Finding the biaxial strain in the (0001) plane that gives W3MoTe4Se4 (P3m1) the density we want

Here we're looking for the biaxial strain in the (0001) plane that gives W3MoTe4Se4 (P3m1) a density of 8.993 g/cm³, within 0.020 g/cm³. The calculations are done with rev-vdW-DF2 in Quantum ESPRESSO. Keep in mind that the choices are -3, -2, -1 and 0 %. We can't do a run at any other setting.

The first run, at 0 %, gives 8.857 g/cm³. We know that stretching a crystal usually lowers its density. With the current value too low, the sensible next step is −2 %, and that gives 9.132 g/cm³. The linear estimate from the last two runs puts the target at about −1.0 %. At −1 %, the nearest option, we get 8.993 g/cm³. So we're within the tolerance, and that ends the search.